What number of layers gives GaS (P6_3/mmc) an electron affinity of 3.99 eV, within 0.01 eV? PBE+rVV10L calculations in VASP provide the answer. Before these calculations, all structures had been relaxed with PBE+D3(BJ). The choice is limited to 1, 2, 3 and 4 layers, since runs are possible only there.

A first run at 4 layers yields 4.03 eV. At the first setting, which lies at one end of those available, the value is too high. It follows that the next candidate is 2 layers. This run gives 3.93 eV. With the target bracketed by 2 layers and 4 layers, the next run, at 3 layers, gives 4.00 eV. The search therefore ends, since the result is within the tolerance.